Calculations with RPBE in VASP are used to find at which biaxial strain in the (0001) plane the mean nearest-neighbour distance of MgSiN2 (P3m1) comes to 1.8058 Å, within 0.0005 Å. Only the settings 0, +0.5, +1 and +1.5 % can be used.

The search begins at 0 %, which gives 1.8025 Å. The last result is too low, and stretching a crystal usually moves its atoms apart. The next setting is +1 %. It yields 1.8097 Å. A linear estimate from the last two runs puts the target near +0.46 %. We run at +0.5 %, the closest setting, and get 1.8061 Å. This lies within the tolerance. The search stops here, after three runs.